The search varies the strain along [0001] under uniaxial stress until the mean nearest-neighbour distance of Zn2SeS (R3m) matches 2.3571 Å within 0.0010 Å, using PBEsol in VASP. Runs are possible at -1.2, 0, +1.2 and +2.4 % only.

The first run, at 0 %, gives 2.3502 Å. The current value is too low. It is known that stretching a crystal usually moves its atoms apart. This points the search to +2.4 %, and the run there gives 2.3643 Å. A straight line through the last two runs reaches the target at about +1.2 %. The nearest available setting is +1.2 %, and it gives 2.3568 Å. With this result inside the tolerance, the search concludes after three runs.